At which strain along [001] under uniaxial stress does the density of MgGeO3 (C2/c) hit 4.398 g/cm³, within 0.006 g/cm³? We find out by running PBEsol calculations in VASP 6.6.1. Keep in mind that the calculations can only be done at 0, +1.2, +2.4 and +3.6 %.

First up is 0 %, giving 4.415 g/cm³.
So far the result is too high. We know that stretching a crystal usually lowers its density, so that points to +1.2 % as the next setting. It gives 4.387 g/cm³.
Bottom line: no available setting meets the tolerance. The results for neighbours 0 % and +1.2 % sit on either side of 4.398 g/cm³. The nearer one is +1.2 %, at 4.387 g/cm³, and a straight-line fit between the two reaches the target at about +0.7 %.